The aim is the pressure at which NbRuN2 (P-6) has a lattice parameter c of 5.686 Å (tolerance 0.002 Å). Runs were done with PBEsol in VASP 6.6.1. There are no runs outside 0, 1.5, 3, 4.5 and 6 GPa, so intermediate settings cannot be checked.

The initial calculation at 0 GPa gives 5.710 Å. The last value is too high, and pressure usually shortens the lattice parameters. The next setting is therefore 1.5 GPa, with a result of 5.702 Å. A straight line through the last two runs hits the target at about 4.5 GPa. The nearest available setting is 4.5 GPa, which gives 5.686 Å. That is within the tolerance of the target, so the search stops here after three runs.

Each run mentioned above is listed below, in the order it was performed.

| pressure (GPa) | c (Å) |
|---|---|
| 0 | 5.710 |
| 1.5 | 5.702 |
| 4.5 | 5.686 |